Among 12 crystals of three elements, the one with a volume per atom of 23.7 Å³ is to be found, to within 0.4 Å³. The candidates are calculated one at a time in VASP with PBE+D3(BJ). For all candidates, the mean atomic mass is known in advance. It is given in the table below.

| candidate | mean atomic mass (u) |
|---|---|
| WSnS4 (P2_1/m) | 71.8 |
| PtSn2Se6 (R-3) | 100.7 |
| TaNbCl8 (C2) | 55.7 |
| Fe4Te3Se (Amm2) | 85.6 |
| Ir2Br5Cl (Amm2) | 102.4 |
| Cd2Sb2Te5 (P-3m1) | 122.9 |
| In2BiF (P4/nmm) | 114.4 |
| Ge4Se7S (Pm) | 72.9 |
| HfSeS (P-6m2) | 96.5 |
| Bi4Te3S3 (R3m) | 131.5 |
| ReMo3S8 (Imm2) | 60.9 |
| PTeBr (P-6m2) | 79.5 |

From earlier results it is known that, for crystals of three elements, the volume per atom is mostly larger when the mean atomic mass is higher. This rule, which is limited to crystals of three elements, is followed here. The first candidate is Ir2Br5Cl, for which a volume per atom of 27.4 Å³ is obtained. The result lies above the target. For this reason PTeBr is taken next, as its mean atomic mass is lower (79.5 u). A value of 23.7 Å³ is obtained. Since the result is close enough to the target, 23.7 Å³, this crystal is taken as the answer.